A crystal with a wanted substitution energy among point defects in crystals that contain nitrogen

Suppose a substitution energy of 2.95 eV is required, within 0.10 eV. Which of 14 point defects in crystals that contain nitrogen provides it? We calculate candidates one at a time, using VASP with PBE+D3(BJ).

Before starting, we collect the change in volume per atom of each candidate from earlier calculations in a table.

```
candidate    crystal structure                      defect  change in volume (%)
Ti2BrN2Cl                  R3m  Te-doped, cell of 24 atoms                  3.20
Al2B2AsPN2               P-6m2  Se-doped, cell of 32 atoms                 −0.58
Al2GaB3P3N3              P-62m  Si-doped, cell of 36 atoms                 −3.69
B3PN2                      R32   O-doped, cell of 36 atoms                 −0.40
ZrNCl                     R-3m  Se-doped, cell of 24 atoms                  0.70
HfIN                      R-3m  Zr-doped, cell of 24 atoms                  0.28
AlBPN                    P-6m2  Sn-doped, cell of 36 atoms                  0.54
Al2PN                      R3m  In-doped, cell of 28 atoms                  1.98
ZrTiI2N2                  Pmm2  Se-doped, cell of 24 atoms                 −1.29
TiIN                      Pmmn  Br-doped, cell of 24 atoms                 −1.05
ZnSiN2                     R3m  Bi-doped, cell of 28 atoms                  5.01
Si3N4                   P6_3/m   O-doped, cell of 28 atoms                  0.73
Ge5SnN8                   R-3m   S-doped, cell of 28 atoms                  5.06
Ta2PdBr3N3                  Cm  Te-doped, cell of 27 atoms                  0.40
```

To guide the choice, we use a trend from earlier results for point defects in crystals that contain nitrogen: those with a larger change in volume per atom mostly have a higher substitution energy.

Starting with Te-doped Ta2PdBr3N3, the calculation gives a substitution energy of 1.38 eV. As the value falls short of the target, the next candidate should have a larger change in volume per atom. This is Te-doped Ti2BrN2Cl, at 3.20 %, which gives 2.88 eV. That result matches the target of 2.95 eV, and the search stops after two runs.